Task for HfTi3WC5 (R3m): tune the biaxial strain in the (0001) plane until the volume per atom hits 10.56 Å³, within 0.01 Å³. All runs use PET-OMat-S in UPET. The only settings we can calculate are -1.5, -1, -0.5 and 0 %.

First run at 0 %: 10.70 Å³. So far the value is too high, and stretching a crystal usually gives it more volume. This points to −0.5 % as the next setting. It gives 10.63 Å³. A straight line through the last two runs reaches the target at about −1.00 %. The nearest available setting is −1 %, and it gives 10.56 Å³. That lies close enough to 10.56 Å³, and the search ends after three runs.